### Bulk modulus as a criterion for choosing among crystals that contain gallium

Calculations with PBE in the unnamed plane-wave code are made, one candidate after another, to find which of 11 crystals that contain gallium reaches a bulk modulus of 110 GPa within 4 GPa.

Listed below is the formation energy of each candidate, as found in earlier calculations.

```
candidate,formation energy (eV/atom)
GaInAs2 (P-4m2),-0.276
Sc3GaN4 (P-43m),-1.248
GaIn2BiSb2 (Cm),-0.075
Ga4P3N (R3m),-0.261
AlGaCu2O4 (P-3m1),-1.663
Ga3As2P (P3m1),-0.364
ScGaIn2O6 (P-6m2),-2.078
ScGa3In2N6 (Cm),-0.400
AlGa5As6 (R3),-0.363
Y2ScGaN4 (R-3m),-1.239
Ga2InSbAs2 (P3m1),-0.222
```

For crystals that contain gallium, previous results indicate that the bulk modulus is mostly lower where the formation energy is higher. The choice of the next candidate is based on this trend. Starting with AlGa5As6, one obtains a bulk modulus of 62 GPa. Being too low, this result points to a crystal with a lower formation energy. The choice falls on Y2ScGaN4 (-1.239 eV/atom), which yields 172 GPa. Since the value is too high, Ga3As2P is calculated next, its formation energy (-0.364 eV/atom) being higher. The result is 66 GPa. Since the value is too low, ScGa3In2N6 is calculated next, its formation energy (-0.400 eV/atom) being lower. The result is 145 GPa. The search is concluded with a negative result. According to the results so far and the rule applied, the formation energy of the sought crystal ought to lie in the interval from -0.400 eV/atom to -0.364 eV/atom. Every untried candidate lies outside it. The closest value recorded is 145 GPa, for ScGa3In2N6.